# Which pressure gives Co3O4 (Fd-3m) the desired lattice parameter a

Target: a lattice parameter a of 8.044 Å for Co3O4 (Fd-3m), within 0.003 Å. Setting: pressure. Method: PBE in Quantum ESPRESSO 7.5. Calculations are available only at 0, 1.5, 3 and 4.5 GPa.

We start at 0 GPa. This gives 8.101 Å.
Because pressure usually shortens the lattice parameters, a result that is too high points to 3 GPa. That setting gives 8.064 Å.
A straight line through the last two runs reaches the target at about 4.6 GPa. The nearest available setting is 4.5 GPa. It gives 8.046 Å.
It matches the target of 8.044 Å within the tolerance. No further runs are needed.